The task is to find, among 11 crystals of space group R3m that contain oxygen, a crystal whose band gap is 1.4 eV to within 0.1 eV. I run RPBE calculations in SIESTA for one candidate after another. For the structures themselves I relied on a prior relaxation with PBEsol. The mean atomic mass of each candidate is already known and is listed below.

| candidate | mean atomic mass (u) |
|---|---|
| KNbO3 | 36.00 |
| AlInCd3O6 | 52.28 |
| Mg3AlGaO6 | 24.15 |
| MgAlInO4 | 32.87 |
| AlInCu3O6 | 38.95 |
| Ba3Mn2IrO9 | 57.21 |
| MnSbO3 | 44.94 |
| MgGaInO4 | 38.98 |
| BaSrTi2O6 | 41.67 |
| GaInCuO4 | 44.58 |
| MgScGaO4 | 29.00 |

Earlier results on crystals of space group R3m that contain oxygen link a higher mean atomic mass to a smaller band gap in most cases, and I rely on that when picking candidates. The first candidate is MgGaInO4. Its band gap comes out as 2.3 eV. To bring the value down, I go to a crystal with a higher mean atomic mass: MnSbO3 (44.94 u). It gives 0.0 eV. A straight line through the last two results puts the target at a mean atomic mass of about 41.31 u. Of the crystals left, BaSrTi2O6 comes nearest, with 41.67 u, and it gives 2.1 eV. If I draw a straight line through the last two results, the target falls at a mean atomic mass of about 42.76 u. The closest remaining candidate is GaInCuO4, at 44.58 u, and it yields 0.0 eV. The search ends without a match. The rule that guided it, together with the results so far, places the wanted mean atomic mass between 41.67 u and 44.58 u, and I have no untried candidate in that interval. Of the crystals I computed, BaSrTi2O6 came closest at 2.1 eV.